### Strain along [100] under uniaxial stress required for a given minimum direct gap of AlBN2 (Pmc2_1)

For AlBN2 (Pmc2_1), the strain along [100] under uniaxial stress is varied until the minimum direct gap equals 4.48 eV within 0.01 eV. Each run uses PBEsol in VASP 6.6.1. Runs are possible only at the following settings: 0, +1, +2 and +3 %.

Starting point: 0 %, with a result of 4.54 eV. Because the starting setting lies at the edge of the range and its result is too high, the remaining settings all lie on one side. Of these, +2 % is run next and yields 4.39 eV. A straight line through the two latest results gives about +0.8 %. The nearest setting that can be used is +1 %. It gives 4.47 eV. The result matches 4.48 eV within the tolerance. The search ends here.